**Finding the share of Mo replaced by Ag that gives NbWMo (P3m1) a target density of states near the Fermi level**

Which share of Mo replaced by Ag brings the density of states near the Fermi level of NbWMo (P3m1) to 0.609 states/eV per atom, within 0.010 states/eV per atom? The answer is sought with r2SCAN in VASP. Calculations are available only at the following settings: 0, 11.11, 16.67 and 25 %.

A first calculation at 16.67 % yields 0.632 states/eV per atom.

The result exceeds the target. A second run at 11.11 %, needed to find the direction, yields 0.603 states/eV per atom.

The search is complete, since the result now meets the target of 0.609 states/eV per atom within the tolerance. It used two runs.